The question here is at which biaxial strain in the (100) plane the strain normal to the plane of PdPtSiGe (P2_1/m) reaches -1.0 %, within 0.1 %. I answer it with calculations using optB88-vdW in CP2K 2026.2. For reference, the settings that can be run are -1, -0.5, +0.5 and +1 %. Values in between cannot be computed directly.

The first run, at -1 %, gives 1.1 %. So far the result is too high. It is known that a crystal that is stretched in a plane usually gets thinner across it. That points to -0.5 % as the next setting, and it gives 0.5 %.

That moved toward the target without reaching it. Going further, to +0.5 %, gives -0.5 %. A linear estimate from the last two points puts the target near +1.00 %. I run at +1 %, the closest setting, and get -1.0 %. This meets the target of -1.0 % within the tolerance, which ends the search.

The table below lists all runs described above, in the order in which they were made.

<table>
<tr><th>strain (%)</th><th>normal strain (%)</th></tr>
<tr><td>-1</td><td>1.1</td></tr>
<tr><td>-0.5</td><td>0.5</td></tr>
<tr><td>0.5</td><td>-0.5</td></tr>
<tr><td>1</td><td>-1.0</td></tr>
</table>